Selecting from crystals of space group R3m that contain sulfur by Young's modulus

Among 10 crystals of space group R3m that contain sulfur, the aim is a Young's modulus of 45 GPa within 1 GPa. Candidates are calculated one after another with MACE-MPA-0 in MACE 0.3.16.

Listed below is the mean nearest-neighbour distance for each candidate, as found in earlier calculations.

| candidate | mean nearest-neighbour distance (Å) |
|---|---|
| Mg4HgSe2S3 | 2.5209 |
| CdSnTeS | 2.8934 |
| ZnHgS2 | 2.4162 |
| Cd2Hg2SeS3 | 2.5956 |
| Cu2SiGeAs2S2 | 2.2764 |
| LuTlSeS | 2.8701 |
| CdHgTeS | 2.6651 |
| Cd4HgSe2S3 | 2.6089 |
| ZnBe3Te2S2 | 2.3064 |
| Cd2Pb3SeS4 | 2.8680 |

Guiding the choice is a trend seen in earlier results for crystals of space group R3m that contain sulfur: a larger mean nearest-neighbour distance mostly goes with a lower Young's modulus. Starting with Cd2Hg2SeS3, the calculation gives 39 GPa. Since the result is too low, the next candidate has a smaller mean nearest-neighbour distance. Mg4HgSe2S3, with 2.5209 Å, gives 42 GPa. Next is ZnHgS2, with a mean nearest-neighbour distance of 2.4162 Å, closest among the remaining candidates to the estimate of 2.4462 Å from a straight line through the last two results. It gives 58 GPa. After three runs, the search ends without a match. The results and the guiding rule place the mean nearest-neighbour distance of the wanted crystal between 2.4162 Å and 2.5209 Å, but no candidate not yet tried lies in that interval. Closest result: Mg4HgSe2S3, with 42 GPa.